We search 12 crystals that contain germanium for one with an effective hole mass of 1.31 mₑ, within 0.05 mₑ, and calculate the effective hole mass with r2SCAN in VASP for one candidate at a time. Earlier calculations provide the minimum direct gap of each candidate, listed below.

```json
[
  {"candidate": "Ge2PbTe2Se (Cm)", "minimum direct gap (eV)": 0.798},
  {"candidate": "HfSiGe2O8 (Cmmm)", "minimum direct gap (eV)": 3.001},
  {"candidate": "SiGe (C2/c)", "minimum direct gap (eV)": 0.888},
  {"candidate": "Ge2BiSbS5 (Cm)", "minimum direct gap (eV)": 0.594},
  {"candidate": "GeBi2Te2S2 (Cm)", "minimum direct gap (eV)": 0.448},
  {"candidate": "GeSnC2 (Cm)", "minimum direct gap (eV)": 2.171},
  {"candidate": "NaGeI3 (cubic perovskite)", "minimum direct gap (eV)": 0.372},
  {"candidate": "Zn4SiGeO8 (P3m1)", "minimum direct gap (eV)": 2.580},
  {"candidate": "Si7Ge3 (R3m)", "minimum direct gap (eV)": 1.460},
  {"candidate": "Ge2Bi2Se5 (Cm)", "minimum direct gap (eV)": 0.603},
  {"candidate": "Sr6GeO8 (Fm-3m)", "minimum direct gap (eV)": 2.250},
  {"candidate": "Hg2Ge2N3Cl3 (R3)", "minimum direct gap (eV)": 0.625}
]
```

The search relies on earlier results for crystals that contain germanium, in which a larger minimum direct gap mostly comes with a larger effective hole mass.

The search begins with Ge2Bi2Se5. Its effective hole mass is 0.38 mₑ.

Too low. We therefore turn to GeSnC2, whose minimum direct gap is larger at 2.171 eV, and obtain 0.37 mₑ.

For GeSnC2, the value moves the wrong way despite its minimum direct gap. So minimum direct gap is not the only factor, and the search continues. We are below the target and move to a larger minimum direct gap: HfSiGe2O8, at 3.001 eV, yields 1.71 mₑ.

A linear estimate from the last two results suggests a minimum direct gap of roughly 2.753 eV. The closest remaining candidate is Zn4SiGeO8, with 2.580 eV, whose calculation yielded 1.35 mₑ.

This crystal meets the criterion, and the search closes.